## Search over strain along [111] under uniaxial stress for a chosen uniaxial stress of CaSn3 (Cu3Au type)

Which strain along [111] under uniaxial stress brings the uniaxial stress of CaSn3 (Cu3Au type) to 1.3 GPa, give or take 0.1 GPa? The answer comes from PET-OMat-S calculations in UPET 0.3.1. Results are available for -2.4, -1.2, +1.2 and +2.4 %, and nowhere in between.

The first run, at −1.2 %, gives −0.6 GPa. It is known that more stretching needs more tensile stress. With the current value too low, the next setting is +1.2 %, and it gives 0.6 GPa. Following a straight line through the last two points, the target should be reached near +2.6 %. At +2.4 %, the closest available setting, the result is 1.3 GPa. With the target of 1.3 GPa met within the tolerance, the search ends.